For CdSe (wurtzite), the share of Cd replaced by Hg is varied until the density reaches 6.5 g/cm³ within 0.1 g/cm³. Each run is an r2SCAN calculation in the unnamed plane-wave code. At present, the runs are limited to 0, 25, 50, 75 and 100 %.

The first run, at 100 %, gives 7.8 g/cm³. Starting from an end of the range produced a value that was too high, so all remaining candidates lie on one side. Next in line is 50 %, with a result of 6.7 g/cm³. Still short of the target, though in the right direction. Going on to 0 % gives 5.5 g/cm³. With the target somewhere between 0 % and 50 %, the next choice is 25 %, which gives 6.1 g/cm³. Neither 25 % nor 50 % gives a result within the tolerance, even though these neighbouring settings enclose the target of 6.5 g/cm³. The better of the two is 50 %, at 6.7 g/cm³. A linear estimate between them puts the target at about 42 %.